We look for the pressure that brings the lattice parameter c of AlGaPN (P3m1) to 11.48 Å, allowing a deviation of 0.01 Å. The runs are PBEsol calculations carried out in Quantum ESPRESSO. Calculations are available only at 0, 1.5, 3 and 6 GPa, so the answer has to be chosen from among these settings.

Starting at 0 GPa, the result is 11.61 Å.
The result up to now is too high. It is known that pressure usually shortens the lattice parameters, so the setting should be changed in that sense, and we therefore try 3 GPa, obtaining 11.54 Å.
Taking the last two runs as points on a straight line puts the target at roughly 5.6 GPa. Running at 6 GPa, as near to that as the settings allow, gives 11.48 Å.
That is close enough to the target, and the search is complete after three runs.

The following table gathers the runs from the steps above, kept in the sequence in which they were made.

| pressure (GPa) | c (Å) |
|---|---|
| 0 | 11.61 |
| 3 | 11.54 |
| 6 | 11.48 |